## Band gap screening of crystals of space group R32

We search 10 crystals of space group R32 for a band gap of 2.0 eV within 0.1 eV, running PBEsol in GPAW on one candidate after another.

The following table gives the formation energy of the candidates, taken from earlier calculations.

<table>
<tr><th>candidate</th><th>formation energy (eV/atom)</th></tr>
<tr><td>SrY2TiO6</td><td>-3.1091</td></tr>
<tr><td>PtRu2</td><td>0.0614</td></tr>
<tr><td>BaSc2ZrO6</td><td>-3.2598</td></tr>
<tr><td>CaHfCo2O6</td><td>-2.0675</td></tr>
<tr><td>CaHfAl2O6</td><td>-3.1126</td></tr>
<tr><td>Ni3S2</td><td>-0.4672</td></tr>
<tr><td>ZrAl2PbO6</td><td>-2.6045</td></tr>
<tr><td>SnSiO3</td><td>-1.7058</td></tr>
<tr><td>BaFe2SnO6</td><td>-1.5546</td></tr>
<tr><td>CaZrAl2O6</td><td>-3.1297</td></tr>
</table>

Among crystals of space group R32, those with a higher formation energy mostly have a smaller band gap, according to earlier results. We use this to choose the next candidate. The first candidate is CaHfCo2O6, with a band gap of 0.3 eV. Below target. Next comes BaSc2ZrO6, with a lower formation energy (-3.2598 eV/atom), and the result is 3.0 eV. A straight line through the last two results puts the target at a formation energy of about -2.8182 eV/atom. The closest remaining candidate is ZrAl2PbO6, at -2.6045 eV/atom, and it gives 2.1 eV. This crystal meets the target of 2.0 eV, so the search ends after three runs.